The task is to find, among 12 crystals that contain zirconium, one with a mean nearest-neighbour distance of 2.0077 Å, within 0.0300 Å. Candidates are calculated one by one with CHGNet 0.3.0 in the chgnet package. The mean atomic mass of each candidate is already known:

```
candidate      structure  mean atomic mass (u)
ZrHfTiMoO8            P2                 45.13
ZrHfSi2O8          I-4m2                 37.82
ZrC             P6_3/mmc                 51.62
Ba2ZrTiO6          Fm-3m                 50.97
ZrB2              P6/mmm                 37.61
Zr3WSi5Ge3            P2                 67.99
SrCaZrMnO6          Pmmm                 36.99
ZrTiO4            P4/nbm                 33.85
ZrNb3CN3              Pm                 53.00
ZrSi3O8             C2/m                 25.29
ZrHfTi2Si4Ge4       C222                 64.03
ZrCo           CsCl type                 75.08
```

For crystals that contain zirconium, a higher mean atomic mass mostly goes with a larger mean nearest-neighbour distance. We use this to pick the next candidate.

1. ZrNb3CN3 is calculated first. It gives 2.2192 Å.
2. Too high. Next comes a crystal with a lower mean atomic mass, ZrHfSi2O8 (37.82 u). Result: 1.7246 Å.
3. A straight line through the last two results puts the target at a mean atomic mass of about 46.51 u. Of the candidates left, ZrHfTiMoO8 comes nearest, at 45.13 u. It gives 2.0044 Å.

The tolerance is met, so this is the crystal we wanted.